### Screening of crystals of three elements for a target density

The task is to identify which of 9 crystals of three elements has a density of 2.83 g/cm³ within 0.30 g/cm³. Candidates are calculated one after another with GAM, using VASP.

The table below summarizes the mean atomic mass of each candidate, which does not need to be calculated.

| candidate | mean atomic mass (u) |
|---|---|
| SrPtAs (P6_3/mmc) | 119.2 |
| NiPt2Sn (P4/mmm) | 141.9 |
| CuRuMo2 (Cmmm) | 89.1 |
| Al2PN (P4/mmm) | 24.7 |
| SrCa2S3 (P-3m1) | 44.0 |
| HfSiO4 (I4_1/amd) | 45.1 |
| InNi6Sn (P-6m2) | 73.2 |
| Ti2CuRu (P4/mmm) | 65.1 |
| Zr6NiGe2 (P-62m) | 83.5 |

Candidates were chosen with reference to earlier results for crystals of three elements, which show that a higher mean atomic mass mostly goes with a higher density.

A first calculation is performed for Zr6NiGe2 and yields a density of 7.00 g/cm³.

With the result above the target, SrCa2S3 is selected next for its lower mean atomic mass of 44.0 u. This yields 2.90 g/cm³.

This crystal is thus the one sought, and no further candidates were calculated. In total, two runs were made.